### Setting the pressure to reach a chosen mean nearest-neighbour distance in LaLuAl2O6 (I-42m)

At which pressure does the mean nearest-neighbour distance of LaLuAl2O6 (I-42m) come to 1.998 Å? We accept results within 0.001 Å. The calculations use PBE in VASP 6.6.1. Only the following settings are possible for the runs: 0, 1.5, 3 and 6 GPa.

The first result, at 0 GPa, is 2.007 Å. The result was too high, so the setting had to change. From physics, pressure usually brings the atoms closer together. This points to 1.5 GPa, which gave 2.002 Å. A linear estimate from the last two runs gives about 2.7 GPa. The closest setting we have is 3 GPa. The run there gives 1.998 Å. That is close enough to the target of 1.998 Å. The search stops here.